**Finding a crystal with a given change in volume per atom among point defects in crystals that contain arsenic**

Here is a search problem. Which of these 12 point defects in crystals that contain arsenic has a change in volume per atom of 0.903 % to within 0.100 %? We answer it with the unnamed plane-wave code at the r2SCAN level, one candidate after another.

For each candidate, the distance to the site's neighbours is known from earlier calculations and is shown in the table.

\begin{tabular}{lrrr}
\hline
candidate & crystal structure & defect & mean distance to neighbours (Å) \\
\hline
In2SbAs & P-4m2 & Sn-doped, cell of 32 atoms & 2.792 \\
Al3Sb2As & P3m1 & 25\% Te & 2.698 \\
AlInAsP & Pmm2 & Te-doped, cell of 32 atoms & 2.794 \\
Ga4SbAsP2 & Amm2 & Si-doped, cell of 32 atoms & 2.418 \\
AlGaInAs3 & Cm & Mg-doped, cell of 36 atoms & 2.569 \\
ZnGa2SiAs4 & I-42m & Cd-doped, cell of 40 atoms & 2.584 \\
In5As4P & I-4 & 8.33\% Te & 2.900 \\
Ga7Sb4As3 & Cm & 7.14\% Ge & 2.587 \\
AlGaAsN & Pmm2 & C-doped, cell of 32 atoms & 2.014 \\
AlGaIn2As2P2 & Fmm2 & Fe-doped, cell of 32 atoms & 2.403 \\
AlGa3AsN3 & P3m1 & 5.56\% C & 1.976 \\
In3SbAs2 & Pm & Ge-doped, cell of 24 atoms & 2.628 \\
\hline
\end{tabular}

This trend holds for point defects in crystals that contain arsenic in earlier results: a larger distance to the site's neighbours mostly comes with a larger change in volume per atom. It helps us decide which candidate to try.

First up is Al3Sb2As with 25% Te, with a result of 2.656 %.

Since the result exceeds the target, the next candidate has a smaller distance to the site's neighbours. This is Fe-doped AlGaIn2As2P2 (2.403 Å), which gives -0.196 %.

Using a linear estimate through the last two points, we aim for a distance to the site's neighbours of about 2.517 Å. That leads us to Mg-doped AlGaInAs3, with 2.569 Å, and the result is 0.855 %.

The result is close enough, so the search can stop here with this crystal.